**Crystals of space group Pm that contain silicon: selection by density of states near the Fermi level**

The search covers 11 crystals of space group Pm that contain silicon, with the goal of a density of states near the Fermi level of 0.21 states/eV per atom to within 0.01 states/eV per atom. Candidates are calculated one by one with r2SCAN+rVV10 as implemented in VASP. Structural relaxation was done separately, with PBE, before the properties were calculated.

Before the search, the mean atomic mass of all candidates is known. The values are given below.

| candidate | mean atomic mass (u) |
|---|---|
| ZrTi2TaSi4 | 60.0 |
| ZrHf3Si4 | 92.4 |
| Ti3NbSi4 | 43.6 |
| Ni2PdIrSi4 | 66.0 |
| Ni3IrSi2Ge2 | 71.2 |
| Ni2PdPtSi4 | 66.4 |
| ZrTi2MoSi4 | 49.4 |
| Ti3TaSi4 | 54.6 |
| Pd2Ir2Si3Ge | 94.3 |
| PdPt3Si4 | 100.5 |
| Ti3VSi4 | 38.4 |

For crystals of space group Pm that contain silicon, earlier results show a general trend: where the mean atomic mass is higher, the density of states near the Fermi level is mostly lower. This trend guides the choice.

1. The first calculation is made for Ti3TaSi4 and yields 0.46 states/eV per atom.
2. Since the result is above the target, a crystal with a higher mean atomic mass is chosen next. This is Pd2Ir2Si3Ge, whose mean atomic mass is 94.3 u, and its result is 0.21 states/eV per atom.

The search is complete: Pd2Ir2Si3Ge gives 0.21 states/eV per atom, close enough to 0.21 states/eV per atom, after two runs.